# Locating a crystal with a chosen maximum zone-centre phonon frequency without LO shift among crystals of space group P-3m1

Among 9 crystals of space group P-3m1, we look for one with a maximum zone-centre phonon frequency without LO shift of 326.46 cm⁻¹, within 30.00 cm⁻¹, calculating the maximum zone-centre phonon frequency without LO shift with SevenNet-0+D3(BJ) in SevenNet 0.13.0 for one candidate at a time.

We start from the volume per atom values of the candidates, which earlier calculations have already provided.

| candidate | volume per atom (Å³) |
|---|---|
| TiSnS4 | 20.2 |
| Cs4TaBiF12 | 22.5 |
| ZrTiS4 | 19.9 |
| BaSr2MgSi2O8 | 13.2 |
| In2TeSe | 32.6 |
| BaMgAg2P2O8 | 12.7 |
| BaSr2MgSn2O8 | 15.5 |
| BaSr2MgGe2O8 | 14.1 |
| WTeSe | 22.4 |

In earlier results for crystals of space group P-3m1, candidates with a larger volume per atom mostly had a lower maximum zone-centre phonon frequency without LO shift, so we let the volume per atom steer the search.

1. The search starts with In2TeSe, which gives 219.22 cm⁻¹.
2. The value lies below the target, so we move to WTeSe, whose smaller volume per atom of 22.4 Å³ should help. It gives 239.68 cm⁻¹.
3. To bring the result up, we pick a crystal with a smaller volume per atom, namely TiSnS4 (20.2 Å³), and obtain 337.26 cm⁻¹.

This is within the tolerance of the target value, so this crystal is the one we were looking for, found after three runs.